Tuning the mean nearest-neighbour distance of BaTiO3 (R3m) through the strain along [0001] under uniaxial stress

To find the strain along [0001] under uniaxial stress at which BaTiO3 (R3m) has a mean nearest-neighbour distance of 2.0638 Å, within 0.0007 Å, a series of PBEsol calculations was run in SIESTA. Only the settings -4.5, -3, -1.5 and 0 % were available for the runs.

At −4.5 %, the first calculation gives a value of 2.0782 Å. The opening run sat at one end of the available settings, and the value it produced was too high. The remaining candidates all lie on one side, so −3 % comes next. Its result is 2.0747 Å.

Moving on in the same direction, the next run at −1.5 % yields 2.0701 Å, as the previous step was not large enough. According to a straight line through the previous two runs, the target lies at about +0.6 %. At 0 %, the setting closest to this, the calculation gives 2.0643 Å. That value is close enough to the target of 2.0638 Å, and no further runs are needed.

The following table gathers every run from the preceding description, in chronological order.

```
strain (%)  mean nearest-neighbour distance (Å)
−4.5                                     2.0782
−3                                       2.0747
−1.5                                     2.0701
0                                        2.0643
```